## A wanted lattice parameter a and where to find it among crystals with the half-Heusler structure

In this example we search 15 crystals with the half-Heusler structure for a lattice parameter a of 5.9193 Å, allowing 0.0600 Å, and we calculate the lattice parameter a of one candidate at a time with SevenNet-0 in SevenNet.

We already know the mean atomic mass of all the candidates, and it is given in the following table.

```
candidate  mean atomic mass (u)
LiAgO                      43.6
KAgO                       54.3
HfPtSn                    164.1
HfNiSi                     88.4
NaAgO                      49.0
ScHF                       21.7
ZrCoAs                     75.0
HfZnSb                    121.9
KInPt                     116.3
KInPd                      86.8
YPtSb                     135.2
CeSeO                      78.4
MnRhSb                     93.2
KInIr                     115.4
AlCuAg                     66.1
```

Since earlier results for crystals with the half-Heusler structure mostly pair a higher mean atomic mass with a larger lattice parameter a, we can use the mean atomic mass to steer the search among these candidates.

The search opens with MnRhSb, whose calculated lattice parameter a is 6.1061 Å.

Since the result is too high, ZrCoAs comes next. Its mean atomic mass of 75.0 u is lower. The calculation gives 5.8705 Å.

The search ends with ZrCoAs, whose value of 5.8705 Å meets the target after two runs.